## Selecting one of the crystals that contain iodine by its Debye temperature

To find a Debye temperature of 166.1 K, within 2.0 K, among 10 crystals that contain iodine, I ran PET-MAD-S 1.6 calculations in UPET 0.3.1 for one candidate after another. From earlier calculations, the mean nearest-neighbour distance is already available for all candidates:

```
candidate    structure  mean nearest-neighbour distance (Å)
CsGeI2Cl        P4/mmm                                 3.04
Cs2Pb2I3Br3     Pmc2_1                                 3.23
CsPbI3            Pnma                                 3.34
BaI2          fluorite                                 3.59
NaCuICl         P4/mmm                                 2.77
Cs3RbI4          Im-3m                                 3.95
Cs2TeICl5         I4mm                                 2.88
RbPbI3            Cmcm                                 3.32
Rb2CdI3Cl         Immm                                 3.08
CsPbI3            Cmcm                                 3.37
```

The choice of the next candidate is guided by earlier results for crystals that contain iodine, in which a larger mean nearest-neighbour distance mostly coincided with a lower Debye temperature.

The calculation for RbPbI3, the first candidate, gives 111.7 K.

Since the result is below the target, I chose a crystal with a smaller mean nearest-neighbour distance, namely NaCuICl (2.77 Å), which gave 215.6 K.

A linear estimate from the last two results points to a mean nearest-neighbour distance near 3.03 Å. The closest remaining candidate is CsGeI2Cl, at 3.04 Å, which gives 165.8 K.

The result agrees with 166.1 K, which identifies this crystal as the one sought.